### HfSe2 (P6_3/mmc): number of layers needed for a given electron affinity

Target: electron affinity of 5.638 eV for HfSe2 (P6_3/mmc), within 0.009 eV. Setting to vary: number of layers. Calculations with PBE in GPAW 26.7.0. Crystal structures: relaxed with PBE+D3(BJ) first. The values here were calculated on those. The available settings are 1, 2, 3 and 4 layers. Nothing in between can be run.

First run at 2 layers: 5.566 eV. Too low. Probe at 1 layer to find the direction. It gives 5.468 eV.

Wrong direction. Next: 3 layers, on the other side. It gives 5.616 eV. Right direction, not far enough. Next: 4 layers. It gives 5.643 eV. This is within the tolerance of the target. The search ends.